Finding the strain along [001] under uniaxial stress that gives SrCaAl2O6 (P4/mmm) a target transverse strain

We determine the strain along [001] under uniaxial stress at which the transverse strain of SrCaAl2O6 (P4/mmm) reaches 0.284 % within 0.040 %, using PBE calculations in VASP. Within this study, simulations are restricted to -1.5, -0.75, +0.75 and +1.5 %.

We start at -1.5 % and obtain 0.393 %. Physical reasoning sets the next step: a crystal that is stretched in one direction usually shrinks across it. As the value is too high, the search continues at -0.75 % and obtains 0.195 %. For the target of 0.284 %, the two neighbouring settings -1.5 % and -0.75 % give results on either side, both outside the tolerance. Closest among them is -0.75 %, with 0.195 %. Drawing a straight line between the two results gives about -1.09 %.